The search concerns 9 films that contain barium, and the goal is a surface energy of 0.57 J/m², within 0.02 J/m². With rigid-ion Morse in LAMMPS, the candidates are calculated one at a time. Each candidate has a mean nearest-neighbour distance known from earlier calculations. These values appear in the following table.

| candidate | crystal structure | film | mean nearest-neighbour distance (Å) |
|---|---|---|---|
| BaSrTiO4(100) | I4mm | 3.9 Å | 2.12 |
| BaZnO2(10-10) | P3_121 | 17.0 Å | 2.12 |
| Ba2MnO3(001) | C2/c | 12.7 Å | 2.26 |
| BaSrZr2O6(100) | I-42m | 8.8 Å | 2.17 |
| Ba2TiO4(001) | I4/mmm | 13.5 Å | 2.21 |
| Ba2ZrO4(001) | I4/mmm | 6.7 Å | 2.34 |
| Ba3Sc2O6(101) | I4/mmm | 8.1 Å | 2.24 |
| Ba2Sn3O8(110) | C2/m | 5.7 Å | 2.09 |
| BaO(001) | rock salt | 14.0 Å | 2.75 |

Earlier results for films that contain barium show that those with a larger mean nearest-neighbour distance mostly have a lower surface energy. This trend guides the choice of candidates.

A first calculation, for Ba2TiO4(001), yields a surface energy of 0.63 J/m². The result lies above the target. The next candidate therefore has a larger mean nearest-neighbour distance, namely Ba3Sc2O6(101) at 2.24 Å, and gives 0.87 J/m². The result for Ba3Sc2O6(101) moved away from the target, against the rule of thumb, so the mean nearest-neighbour distance is evidently not all that counts. The search therefore continues. With the last value too high, Ba2ZrO4(001) is taken next, as its mean nearest-neighbour distance (2.34 Å) is larger. The calculation yields 0.62 J/m². Since the value exceeds the target, the search moves to BaO(001), whose mean nearest-neighbour distance of 2.75 Å is larger. Its result is 0.58 J/m². Since this falls within the tolerance, the search is complete and this crystal is the answer.